The target is a volume per atom of 9.38 Å³ for Mg6ZnO7 (R-3m), within 0.01 Å³. We calculate with rigid-ion Morse in LAMMPS 22 Jul 2025 to locate the strain along [0001] under uniaxial stress that gives it. Runs are available at -1.6, -0.8, 0, +0.8 and +1.6 % and at no other setting.

A first calculation at +0.8 % gives 9.50 Å³. With the value too high, the study turns to the side that the physics favours, because stretching a crystal usually gives it more volume. It runs 0 % and obtains 9.46 Å³. A straight line through the two latest points meets the target near -1.60 %. At -1.6 %, the closest available setting, we obtain 9.38 Å³. This meets the target: at -1.6 %, the value is 9.38 Å³, after three runs in total.